Which biaxial strain in the (111) plane gives Ir (fcc) a Fermi velocity of 7.40 ×10⁵ m/s, within 0.02 ×10⁵ m/s? We find out by calculation with PBE in VASP 6.6.1. Runs are available only at -0.75, 0, +0.75 and +1.5 %.

The starting point is 0 %. There the value is 7.67 ×10⁵ m/s. The value lies above the target. One point does not fix the direction. So we try +0.75 % next, which gives 7.54 ×10⁵ m/s. By a linear estimate, the target lies at about +1.56 %. The nearest setting available is +1.5 %, which yields 7.39 ×10⁵ m/s. That result is close enough to the target of 7.40 ×10⁵ m/s. The search stops here.

The runs above are summarized in the table below. They appear in the order in which they were made.

```
strain (%)  mean Fermi velocity (×10⁵ m/s)
0                                     7.67
0.75                                  7.54
1.5                                   7.39
```